Among 16 films with (001) faces, which one reaches an electron affinity of 3.351 eV within 0.100 eV? HSE06@PBE calculations in GPAW 26.7.0 test one candidate at a time. The crystal structures were relaxed with PBE beforehand.

From earlier calculations, the candidates have the following values of band gap:

| candidate | crystal structure | film | band gap (eV) |
|---|---|---|---|
| SnS2(001) | Fd-3m | 10.5 Å | 1.747 |
| MgGeO3(001) | C2/c | 5.1 Å | 4.420 |
| MgC2(001) | I4/mmm | 11.3 Å | 3.658 |
| PbF2(001) | Pnma | 3.9 Å | 5.677 |
| ZrSO(001) | P2_13 | 11.5 Å | 3.237 |
| HfO2(001) | Pbca | 10.2 Å | 5.344 |
| MgTa2O6(001) | P4_2/mnm | 9.3 Å | 4.613 |
| Hf5Se2O8(001) | – | 13 Å, Se at the surface | 3.363 |
| LuTaO4(001) | P2/c | 7.9 Å | 4.964 |
| KI(001) | rock salt | 7.2 Å | 4.869 |
| MgO(001) | rock salt | 17.0 Å | 5.147 |
| RuP4(001) | P-1 | 18.8 Å | 1.155 |
| SiO2(001) | P4_12_12 | 12.4 Å | 5.564 |
| Sr2ZrHfO6(001) | P2_1/c | 8.8 Å | 5.103 |
| GeO2(001) | rutile | 8.7 Å | 2.035 |
| NaSb(001) | P2_1/c | 5.6 Å | 1.666 |

Earlier results for films with (001) faces show that those with a larger band gap mostly have a smaller electron affinity. This guides the choice among the candidates.

1. Starting with KI(001), the result is 1.611 eV.
2. The result is too low. A crystal with a smaller band gap follows, Hf5Se2O8(001) at 3.363 eV, and gives 3.441 eV.

This is the crystal that was looked for, and the search stops here.